We sought the strain along [010] under uniaxial stress at which the mean nearest-neighbour distance of TiMo (Cmmm) reaches 2.701 Å, within 0.001 Å. The mean nearest-neighbour distance was calculated with PBE in GPAW 26.7.0. Only -2.4, -1.6, -0.8 and 0 % are available as settings for the runs.

Starting at -0.8 %, we obtain 2.682 Å. Since the result is too low, we tried 0 % to see the trend. It gives 2.674 Å. A straight line through the last two runs reaches the target at about -2.70 %. The nearest available setting is -2.4 %, which gives 2.700 Å. This is within the tolerance, and the search ends.